## Control of volume per atom in WSi2 (I4/mmm) by pressure

For WSi2 (I4/mmm), we seek the pressure that yields a volume per atom of 13.07 Å³ to within 0.05 Å³, by means of r2SCAN calculations in VASP 6.6.1. The search is restricted to the discrete settings 0, 5, 10, 15 and 20 GPa.

A first run is performed at 0 GPa and gives 13.43 Å³.

The present value is too high. Because pressure lowers the volume per atom, the appropriate next setting is 5 GPa, and this yields 13.16 Å³.

Although the last step approached the target, it fell short, so a run further on, at 10 GPa, is made. This yields 12.91 Å³.

Neither of the neighbouring settings 5 GPa and 10 GPa reproduces 13.07 Å³ within the tolerance, although their results lie on either side of it. The closest value, 13.16 Å³, is that of 5 GPa. A linear estimate between the two places the target at about 6.8 GPa.